Adjustment of biaxial strain in the (0001) plane to reach the required density of C (P6_3/mmc)

The task is to determine the biaxial strain in the (0001) plane that brings the density of C (P6_3/mmc) to 2.206 g/cm³ within 0.007 g/cm³. All runs use rVV10 in Quantum ESPRESSO 7.5. Calculations can be carried out for 0, +1, +2 and +3 % only, and at no other setting.

A first calculation at +3 % returns 2.112 g/cm³.
Status: too low. Because stretching a crystal usually lowers its density, the search moves to +1 %, which yields 2.204 g/cm³.
The result meets the target of 2.206 g/cm³ within tolerance. The search ends after two runs.